We want to find the pressure at which TiC (rock salt) has a lattice parameter a of 4.2192 Å, within 0.0020 Å. The runs are done with LDA, using CP2K 2026.2. The calculations are limited to a fixed set of settings, namely 0, 2, 4 and 8 GPa, and no values in between are available.

The first calculation is done at 2 GPa. It gives 4.2472 Å.

The value so far is too high. Since pressure usually shortens the lattice parameters, the next setting should lie on the side this indicates, and so we take 8 GPa, which gives 4.2199 Å. That meets the tolerance, and we can stop after two runs.